Among 15 films with (11-20) faces, the aim is to find one with a surface energy of 3.69 J/m², within 0.10 J/m², by calculating the surface energy with PET-OMAD-S in UPET for one candidate after another.

Earlier calculations provide the mean nearest-neighbour distance for every candidate, as collected in the following table.

```json
[
  {"candidate": "AlInP2(11-20)", "crystal structure": "R3m", "film": "4.0 Å", "mean nearest-neighbour distance (Å)": 2.35},
  {"candidate": "TaNbCN(11-20)", "crystal structure": "R3m", "film": "7.8 Å", "mean nearest-neighbour distance (Å)": 2.11},
  {"candidate": "BaSi2(11-20)", "crystal structure": "CdI2 type", "film": "10.2 Å", "mean nearest-neighbour distance (Å)": 2.71},
  {"candidate": "ZrMoN2(11-20)", "crystal structure": "P-6m2", "film": "7.3 Å", "mean nearest-neighbour distance (Å)": 2.10},
  {"candidate": "ScTiCN(11-20)", "crystal structure": "R3m", "film": "7.8 Å", "mean nearest-neighbour distance (Å)": 2.06},
  {"candidate": "MgSnN2(11-20)", "crystal structure": "P3m1", "film": "5.1 Å", "mean nearest-neighbour distance (Å)": 2.00},
  {"candidate": "PdS(11-20)", "crystal structure": "NiAs type", "film": "9.0 Å", "mean nearest-neighbour distance (Å)": 2.41},
  {"candidate": "TiBeB(11-20)", "crystal structure": "P-6m2", "film": "6.6 Å", "mean nearest-neighbour distance (Å)": 1.99},
  {"candidate": "IrMo(11-20)", "crystal structure": "WC type", "film": "8.2 Å", "mean nearest-neighbour distance (Å)": 2.59},
  {"candidate": "GaIn4SbAs4(11-20)", "crystal structure": "R3m", "film": "6.5 Å", "mean nearest-neighbour distance (Å)": 2.59},
  {"candidate": "Ba2SO(11-20)", "crystal structure": "P3m1", "film": "9.2 Å", "mean nearest-neighbour distance (Å)": 2.58},
  {"candidate": "V2C(11-20)", "crystal structure": "CdI2 type", "film": "5.7 Å", "mean nearest-neighbour distance (Å)": 1.95},
  {"candidate": "Al2CS(11-20)", "crystal structure": "R3m", "film": "3.5 Å", "mean nearest-neighbour distance (Å)": 2.00},
  {"candidate": "AlGaInAs3(11-20)", "crystal structure": "P3m1", "film": "4.1 Å", "mean nearest-neighbour distance (Å)": 2.45},
  {"candidate": "ScAlInN3(11-20)", "crystal structure": "P3m1", "film": "4.7 Å", "mean nearest-neighbour distance (Å)": 2.08}
]
```

The choice is guided by earlier results for films with (11-20) faces: in these, a larger mean nearest-neighbour distance mostly comes with a lower surface energy.

1. First comes AlGaInAs3(11-20), with a surface energy of 0.54 J/m².
2. Since the result is too low, the next candidate has a smaller mean nearest-neighbour distance. This is V2C(11-20), at 1.95 Å, and it gives 3.67 J/m².

The crystal thus meets the target within the tolerance, and the search ended.